## Finding the pressure at which MgZnF4 (I4_1/amd) has the mean nearest-neighbour distance we want

The goal is a mean nearest-neighbour distance of 2.147 Å for MgZnF4 (I4_1/amd), within 0.002 Å. We look for the pressure that gives it. The runs use PBE+D3 in SIESTA. Nothing between the listed points is computed. The available settings are 0, 2.5, 5 and 7.5 GPa.

First try: 0 GPa. That gives 2.164 Å. Right now we are too high. From physics, pressure usually brings the atoms closer together. So the next run should use 2.5 GPa. That run gives 2.148 Å. This is close enough to 2.147 Å. We are done, after two runs.